Matching the formation energy to a target across crystals that contain titanium

Among 12 crystals that contain titanium, which reaches a formation energy of -2.748 eV/atom to within 0.100 eV/atom? VASP calculations with PBEsol, one candidate at a time, will tell. For every candidate, the volume per atom is already available from previous calculations and is listed below.

```json
[
  {"candidate": "Ti2TaGe6", "structure": "C222", "volume per atom (Å³)": 15.56},
  {"candidate": "TiNbAl5Mo", "structure": "P4/mmm", "volume per atom (Å³)": 15.60},
  {"candidate": "TiNb2VO8", "structure": "Cm", "volume per atom (Å³)": 12.53},
  {"candidate": "Ti2W2Si3Ge", "structure": "Pmm2", "volume per atom (Å³)": 14.61},
  {"candidate": "Ti2V2WC5", "structure": "R-3m", "volume per atom (Å³)": 9.48},
  {"candidate": "TiCoNi2Ge4", "structure": "Pm", "volume per atom (Å³)": 14.03},
  {"candidate": "ZrTi3O8", "structure": "P1", "volume per atom (Å³)": 10.16},
  {"candidate": "CaMgTi2O6", "structure": "Imm2", "volume per atom (Å³)": 10.59},
  {"candidate": "TiAl8Ag3", "structure": "C222", "volume per atom (Å³)": 17.52},
  {"candidate": "K4TiO4", "structure": "P-1", "volume per atom (Å³)": 18.70},
  {"candidate": "HfTiSi2O8", "structure": "Pmmm", "volume per atom (Å³)": 9.73},
  {"candidate": "SrCaTi2O6", "structure": "Amm2", "volume per atom (Å³)": 11.68}
]
```

In earlier results for crystals that contain titanium, volumes per atom and formation energies mostly rise together: a larger volume per atom, a higher formation energy. The selection follows this trend.

HfTiSi2O8 comes first and gives -2.921 eV/atom. Below the target. Next is ZrTi3O8, whose volume per atom is larger at 10.16 Å³, with a result of -3.228 eV/atom. With ZrTi3O8 the result moved the wrong way, which shows that the volume per atom does not account for everything. Since that is too low, CaMgTi2O6, with a larger volume per atom of 10.59 Å³, is next. Result: -3.109 eV/atom. The value falls short of the target, so the next candidate has a larger volume per atom. SrCaTi2O6, at 11.68 Å³, gives -3.253 eV/atom. SrCaTi2O6 gives a result further from the target than its volume per atom would suggest. The volume per atom is not all that counts, and the search goes on. Since that is too low, TiNb2VO8, with a larger volume per atom of 12.53 Å³, is next. Result: -2.716 eV/atom. This is the crystal that was looked for. Total: five runs.